Which share of Br replaced by Cl gives Cs2CdPbBr6 (P4/mmm) a formation energy of -1.484 eV/atom? The tolerance is 0.009 eV/atom. Runs with SevenNet-0 in SevenNet 0.13.0 settle this. The permitted settings are 0, 16.7, 50, 83.3 and 100 %. Runs at other settings are not possible.

The first run, at 83.3 %, gives -1.545 eV/atom. The target is higher. With one run only, the way to go is unclear. The next run is at 50 %. It gives -1.481 eV/atom.

This is close enough to the target. No further runs are needed. A value of exactly -1.484 eV/atom is expected near 51.6 %, by interpolation between the runs.